We searched for the biaxial strain in the (0001) plane that brought the elastic constant C11 of MgGeN2 (P3m1) to 237 GPa, within 2 GPa, using PBEsol calculations in Quantum ESPRESSO. The available settings were -0.75, 0, +0.75 and +1.5 %, and no runs were made at other values.

The first run, at +1.5 %, gave 225 GPa. The opening run sat at one end of the range of settings, and its result was too low. That left settings on one side only, and the run at 0 % that followed gave 251 GPa. From the last two runs, a linear estimate placed the target near +0.81 %. We used the closest available setting, +0.75 %, and obtained 238 GPa. This was within the tolerance, and the search ended there.

The following table records every run, in the sequence in which it was done.

```
strain (%)  C11 (GPa)
1.5               225
0                 251
0.75              238
```